Which pressure gives GeBiSbSe4 (I-4m2) a volume per atom of 26.232 Å³, within 0.100 Å³? Each run is a PET-OMat-S calculation in UPET. Runs are limited to 0, 1.5, 3, 4.5 and 6 GPa.

Starting at 0 GPa, the result is 27.755 Å³. The value so far is too high. Since pressure lowers the volume per atom, the next setting is 3 GPa, which gives 26.264 Å³. This is within the tolerance, so the search ends.